**Finding the biaxial strain in the (001) plane that gives ThReB4 (Cmmm) a chosen density**

We seek the biaxial strain in the (001) plane at which ThReB4 (Cmmm) has a density of 11.13 g/cm³, to within 0.02 g/cm³, and we use r2SCAN in VASP 6.6.1 to find it. The calculations cover only the settings -1, 0, +1 and +2 %.

The search opens with a run at 0 %. It yields 11.43 g/cm³.

The value so far is too high. Since stretching a crystal usually lowers its density, the next run moves to +2 %, which gives 11.12 g/cm³. The value falls within the tolerance, which concludes the search.